## Which of the films that contain iron has the net spin moment per atom we want

Which of these 11 films that contain iron has a net spin moment per atom of 1.05 μB, within 0.05 μB? We find out by running r2SCAN in VASP 6.6.1 on one candidate at a time. We take the crystal structures as relaxed beforehand with PBE, and compute everything here on top of them. Earlier calculations already give the density of states near the Fermi level of each candidate, so we list them here.

```
candidate      crystal structure                    film  DOS within 0.2 eV of the Fermi level (states/eV per atom)
Fe3Pd(111)            Cu3Au type                   6.5 Å                                                       1.06
Fe2As(100)                P4/nmm                   9.2 Å                                                       0.73
SrFe2As2(101)             I4/mmm                  11.3 Å                                                       0.54
CaFe2AsP(101)                  –  7 Å, As at the surface                                                       0.62
CaFe2SbP(101)                  –  7 Å, Sb at the surface                                                       0.61
FePd3(111)            Cu3Au type                   9.0 Å                                                       0.64
NaFeAs(100)                    –  8 Å, As at the surface                                                       0.54
Fe4B3(001)                  C2/c                  11.2 Å                                                       0.47
Fe2Ni3(100)                    –  7 Å, Ni at the surface                                                       0.95
Fe3CoNi2(010)               C2/m                   7.2 Å                                                       0.86
FeNi2(100)                I4/mmm                   6.3 Å                                                       0.79
```

If we look at earlier results for films that contain iron, a higher density of states near the Fermi level mostly comes with a larger net spin moment per atom. We choose the next candidate with that in mind.

The first candidate is CaFe2SbP(101), which gives 0.92 μB.

The result is below the target, so we go for a higher density of states near the Fermi level. With FePd3(111), at 0.64 states/eV per atom, we get 1.09 μB.

This crystal fits 1.05 μB, and the search ends here after two runs.